Pressure required for a given change in volume per atom of ZrAl2PbO6 (P4/mmm)

This section determines the pressure for which the change in volume per atom of ZrAl2PbO6 (P4/mmm) is -3.4 % within 0.2 %. All runs use PBEsol in GPAW. Runs are available at 4, 8, 12 and 16 GPa and at no intermediate or further settings.

The first run, at 12 GPa, gives -5.0 %.

Too low a value was obtained. With only one run the direction is unknown, so a second one is done at 4 GPa. It gives -1.8 %.

A linear estimate from the last two results gives about 8.0 GPa. The closest setting that can be used is 8 GPa, and it gives -3.5 %.

The result is within the tolerance, which ends the search. In total, three runs were needed.